Selection of a crystal with a specified maximum atomic spin moment from crystals that contain titanium

It was to be determined which of 13 crystals that contain titanium has a maximum atomic spin moment of 2.05 μB within 0.10 μB. Candidates were calculated one after the other using FLEUR at the WC level. All structures had been relaxed previously, using PBEsol. For each candidate, the density of states near the Fermi level was determined in earlier calculations. These values are listed in the following table.

```
candidate   structure  DOS within 0.2 eV of the Fermi level (states/eV per atom)
TiFeO3            R3c                                                      0.406
TiCrB3           Cmcm                                                      0.479
TiNbCo4         F-43m                                                      1.504
TiAlNiAg         P4mm                                                      0.853
HfTi2CrN4        Cmmm                                                      0.407
TiVCrN3          P3m1                                                      0.545
Ti2CrN3         P-3m1                                                      0.472
TiTaCu2        P4/mmm                                                      1.015
TiCo3      Cu3Au type                                                      1.401
TiFeO3            R-3                                                      0.395
TiCo        CsCl type                                                      1.067
Ti2CrN3          Immm                                                      0.368
TiNbCrN3         P3m1                                                      0.400
```

Since, for crystals that contain titanium, a higher density of states near the Fermi level has mostly been accompanied by a smaller maximum atomic spin moment in earlier results, candidates are chosen with this in view.

TiFeO3 (R3c) was calculated first, yielding a maximum atomic spin moment of 3.52 μB. The value exceeds the target. Accordingly, TiAlNiAg, whose density of states near the Fermi level is higher at 0.853 states/eV per atom, was calculated next and yielded 0.35 μB. A linear estimate from the last two results placed the target at a density of states near the Fermi level of about 0.613 states/eV per atom. The nearest candidate left was TiVCrN3 (0.545 states/eV per atom), which gave 2.09 μB. The target of 2.05 μB is thus met within the tolerance, and the search is concluded after three runs.